Tuning the density of Ti2MnCdO6 (R3) by biaxial strain in the (0001) plane

We searched for the biaxial strain in the (0001) plane that brought the density of Ti2MnCdO6 (R3) to 5.108 g/cm³, to within 0.006 g/cm³, using MACE-MPA-0 calculations in MACE 0.3.16. Only a fixed set of settings was available for the simulations: -0.75, 0, +0.75 and +1.5 %.

Starting at 0 %, the calculation returned 5.069 g/cm³. With the current value too low, the search drew on a basic fact: stretching a crystal usually lowers its density. Following it, the next run was made at -0.75 % and gave 5.110 g/cm³.

This matched 5.108 g/cm³ closely enough, and the search was complete. Interpolating between the runs, exactly 5.108 g/cm³ would have been reached at about -0.713 %.